The task: find one of 8 crystals with the fcc structure whose longitudinal speed of sound is 6.0 km/s, within 0.2 km/s. We calculate candidates one by one with PBEsol in Quantum ESPRESSO 7.5. We already know the volume per atom of every candidate from earlier calculations. Here they are.

```
candidate,volume per atom (Å³)
La,34.06
Mn,10.35
Tc,14.04
Ir,14.05
Be,7.78
Pd,14.58
Y,30.73
Fe,9.88
```

Earlier results for crystals with the fcc structure show that those with a larger volume per atom mostly have a lower longitudinal speed of sound. We use this to guide the choice.

We start with Tc. The result is 6.8 km/s. We need a lower value, so we move to a larger volume per atom. Pd has 14.58 Å³ and gives 4.8 km/s. The value falls short. We choose Ir, whose volume per atom of 14.05 Å³ is smaller. The calculation yields 5.6 km/s. The search ends here without a match. The results so far and the search rule place the wanted volume per atom between 14.04 Å³ and 14.05 Å³. No untried candidate falls in that range. The closest result is that of Ir, with 5.6 km/s.